The minimum direct gap of H5C9SClO (P-1) is to be brought to 3.04 eV, within 0.02 eV, by adjusting the pressure. All runs use G0W0@HSE06 in VASP. The geometries were not optimised in these runs but taken from relaxations performed with HSE06+D3. The admissible settings are limited to 0, 0.5, 1 and 2 GPa.

A first calculation is made at 0 GPa, with the result 3.36 eV. An extreme setting was used for the first run, and the resulting value exceeded the target. The remaining settings all lie on one side of it. Of these, 0.5 GPa came next and gave 3.25 eV.

On a linear estimate from the last two runs, about 1.45 GPa is required. The run at 1 GPa, closest to this, gives 3.17 eV. From the last two runs, a linear estimate puts the target at approximately 1.81 GPa. The nearest setting that can be used is 2 GPa, which gives 3.05 eV. The value is sufficiently close to the target of 3.04 eV, and the search is complete after four runs.